**Screening crystals that contain selenium for a specified maximum zone-centre phonon frequency without LO shift**

Which of these 9 crystals that contain selenium reaches a maximum zone-centre phonon frequency without LO shift of 176 cm⁻¹, within 6 cm⁻¹? Candidates are calculated singly with LDA in SIESTA. The mean atomic mass of each candidate is already known:

<table>
<tr><th>candidate</th><th>mean atomic mass (u)</th></tr>
<tr><td>Sc2SeS2 (P-3m1)</td><td>46.6</td></tr>
<tr><td>Pb2SeO (P-4m2)</td><td>127.3</td></tr>
<tr><td>ZnHgTeSe (Pmm2)</td><td>118.1</td></tr>
<tr><td>MgHgTeSe (R3m)</td><td>107.9</td></tr>
<tr><td>GaSe (P6_3/mmc)</td><td>74.3</td></tr>
<tr><td>NaTaSe3 (R3c)</td><td>88.2</td></tr>
<tr><td>Bi2Se3 (R-3m)</td><td>131.0</td></tr>
<tr><td>CdGeSe (P3m1)</td><td>88.0</td></tr>
<tr><td>MgZnSe2 (R3m)</td><td>61.9</td></tr>
</table>

Use the trend found earlier for crystals that contain selenium: a higher mean atomic mass mostly means a lower maximum zone-centre phonon frequency without LO shift.

First, MgZnSe2. Its maximum zone-centre phonon frequency without LO shift comes out as 310 cm⁻¹.

Since the value is too high, ZnHgTeSe follows, its mean atomic mass being higher at 118.1 u. It yields 202 cm⁻¹.

This is too high, so a crystal with a higher mean atomic mass comes next: Pb2SeO, with a mean atomic mass of 127.3 u. It gives 175 cm⁻¹.

Its value matches 176 cm⁻¹ within the tolerance, so this is the crystal looked for.